At which share of Se replaced by S does the lattice parameter c of Ga2AgAsSe2 (I-4m2) reach 18.01 Å, within 0.03 Å? This is answered by calculations with PET-OMat-S in UPET. Only the settings 0, 25, 50, 75 and 100 % can be computed.

At 25 %, the starting point, the result is 18.18 Å. The result exceeds the target, but from one run alone the direction of change is unknown. A second run at 75 % gives 17.84 Å. A linear estimate gives about 50 %. The next run uses the nearest available setting, 50 %, and yields 18.01 Å. This meets the target of 18.01 Å within the tolerance. The search is complete.